Picking a crystal from crystals that contain antimony by its mean nearest-neighbour distance

The question is which of 10 crystals that contain antimony has a mean nearest-neighbour distance of 2.60 Å, within 0.03 Å. I calculated candidates one at a time using LDA in SIESTA 5.4.2. This table gives the mean atomic mass of each candidate, known before the search.

| candidate | structure | mean atomic mass (u) |
|---|---|---|
| InSb | wurtzite | 118.29 |
| ZnSiSb2 | P3m1 | 84.25 |
| PbSb2Te4 | R-3m | 137.30 |
| In4SbAsP2 | I-42m | 89.74 |
| ScGe2SbTe5 | P3m1 | 105.55 |
| SrCaSbI | Pmmm | 94.09 |
| K2TaSbO6 | P4/mmm | 47.69 |
| CsSbO3 | cubic perovskite | 60.53 |
| PtSb | NiAs type | 158.42 |
| CuSnSb | Pmn2_1 | 101.34 |

In earlier results for crystals that contain antimony, the mean nearest-neighbour distance is mostly larger when the mean atomic mass is higher. This trend guides the choice. I began with PtSb and got 2.74 Å. To bring the value down I chose PbSb2Te4, with a lower mean atomic mass (137.30 u). It gives 3.08 Å. The result for PbSb2Te4 moved away from the target, against the rule of thumb, so mean atomic mass is not all that counts. I continued the search. Since the result is above the target, I picked In4SbAsP2, with a lower mean atomic mass of 89.74 u. Its result is 2.60 Å. This crystal is the match, and the search is finished after three runs.